The aim here is to find the strain along [001] under uniaxial stress at which the volume per atom of Ti3PtSi4 (Pm) reaches 14.473 Å³, within 0.007 Å³. This is done with calculations using PBEsol in VASP. It should be kept in mind that runs are possible only at -1.5, -0.75, 0, +0.75 and +1.5 %.

A first run is made at +1.5 %, and it gives 14.545 Å³. Because stretching a crystal usually gives it more volume, and the value at this point is too high, it makes sense to move to +0.75 %. This run gave 14.509 Å³. A linear estimate from the last two runs gives about 0.00 %. The next run is therefore made at 0 %, the nearest available setting, and gives 14.473 Å³. This is within the tolerance of the target, so the search ends here.